Here 10 crystals that contain magnesium are searched for a refractive index at 589 nm with excitons of 2.72, within 0.03, with one candidate at a time calculated by G0W0+BSE in VASP 6.6.1. Prior to the calculations, r2SCAN was used to relax the crystal structures. The following table gives the known mean atomic mass of each candidate.

| candidate | structure | mean atomic mass (u) |
|---|---|---|
| MgGa2O4 | R3m | 33 |
| MgZnO2 | P4/nmm | 30 |
| MgTiO3 | R3c | 24 |
| MgTa2O6 | C2/m | 54 |
| MgAl2O4 | spinel | 20 |
| MgTe | P4_2/mnm | 76 |
| Mg2AlGa3O8 | R-3m | 29 |
| Mg2TaAlO6 | Fm-3m | 35 |
| MgO | zinc blende | 20 |
| Mg5CdTe6 | P31m | 83 |

Earlier results for crystals that contain magnesium show that those with a higher mean atomic mass mostly have a higher refractive index at 589 nm with excitons, which guides the choice among these candidates. The search starts with Mg2AlGa3O8, which gives 1.86. Too low a result calls for a higher mean atomic mass, and Mg5CdTe6, with 83 u, gives 2.72. Since this is within the tolerance of the target value, this crystal is the one that was looked for, found after two runs.